Setting the volume per atom of Al2O3 (R-3) by biaxial strain in the (0001) plane

Which biaxial strain in the (0001) plane gives Al2O3 (R-3) a volume per atom of 8.98 Å³? A deviation of up to 0.02 Å³ is accepted. The volume per atom is calculated with PBEsol in GPAW 26.7.0. The choice of setting is limited to -0.8, 0, +0.8 and +1.6 %.

Start at 0 %. This gives 9.09 Å³.

The value so far is too high. Since stretching a crystal usually gives it more volume, the next setting is −0.8 %. It gives 8.98 Å³. Close enough to the target of 8.98 Å³. The search ends after two runs.